Finding the wanted formation energy among crystals that contain aluminium

I search 9 crystals that contain aluminium for a formation energy of -1.6465 eV/atom, within 0.1000 eV/atom. Each candidate gets its own MACE-MPA-0+D3(BJ) calculation in MACE.

Earlier calculations give the mean nearest-neighbour distance for each candidate, listed below.

| candidate | mean nearest-neighbour distance (Å) |
|---|---|
| Al2In2PN3 (Cm) | 2.0194 |
| AlIn3Bi4 (P3m1) | 2.8463 |
| Sc2AlBiO6 (R3) | 2.0070 |
| BaHfAl2O6 (I-42m) | 2.0277 |
| Sc3Al2N5 (Immm) | 2.1153 |
| GdAlGa2O6 (Cm) | 1.8826 |
| Al2TeO6 (Cmmm) | 1.8807 |
| ScAlN2 (C2/m) | 2.0970 |
| Al2Ga2AsP3 (Pm) | 2.3666 |

Earlier results for crystals that contain aluminium show that those with a larger mean nearest-neighbour distance mostly have a higher formation energy, and I use that to guide the choice.

1. For BaHfAl2O6, the first candidate, the formation energy comes out at -3.1332 eV/atom.
2. The value is too low. Next is Al2Ga2AsP3, with a larger mean nearest-neighbour distance of 2.3666 Å, and it gives -0.4673 eV/atom.
3. The linear estimate from the last two results points to a mean nearest-neighbour distance of about 2.2167 Å. Sc3Al2N5 is nearest among those left, with 2.1153 Å, and comes out at -1.7120 eV/atom.

This lies within the tolerance, so the search ends with this crystal after three runs.